The search covers 12 films with (001) faces, looking for an ionisation energy of 6.7 eV within 0.1 eV. I calculated the ionisation energy for one candidate at a time, with r2SCAN+rVV10 in VASP. The structures were not relaxed with the same method. That step had been done with PBEsol beforehand.

We already have the band gap of each candidate from previous calculations. They are:

| candidate | crystal structure | film | band gap (eV) |
|---|---|---|---|
| Al3In2N5(001) | – | 10 Å, In at the surface | 0.426 |
| Bi2O3(001) | P-42_1c | 5.5 Å | 2.803 |
| PbS(001) | rock salt | 17.7 Å | 1.238 |
| TiO2(001) | C2/m | 12.5 Å | 3.006 |
| PbGeO3(001) | C2/m | 20.1 Å | 1.499 |
| HfO2(001) | P2_1/c | 10.3 Å | 4.231 |
| BaLaYHfO6(001) | – | 9 Å, Y at the surface | 3.740 |
| CsI3(001) | Pnma | 10.1 Å | 2.148 |
| Zr3Hf3Se4O8(001) | – | 8 Å, Se at the surface | 1.893 |
| NaAgCl2(001) | – | 11 Å, Na at the surface | 2.304 |
| TiGe2O6(001) | C2 | 17.3 Å | 4.204 |
| LaTaO4(001) | P2_1/c | 11.5 Å | 4.340 |

Earlier results for films with (001) faces show that those with a larger band gap mostly have a higher ionisation energy. That gives a sensible way to choose which candidate to try.

For the first run I took TiO2(001), and the result is 7.3 eV.

Too high, so the next choice is a crystal whose band gap is smaller. That is NaAgCl2(001), at 2.304 eV, and it comes out at 4.8 eV.

A straight line through the last two results puts the target at a band gap of about 2.838 eV. Of the crystals left, Bi2O3(001) comes nearest (2.803 eV), and it gives 6.7 eV.

Bi2O3(001) meets the target with 6.7 eV, after three runs.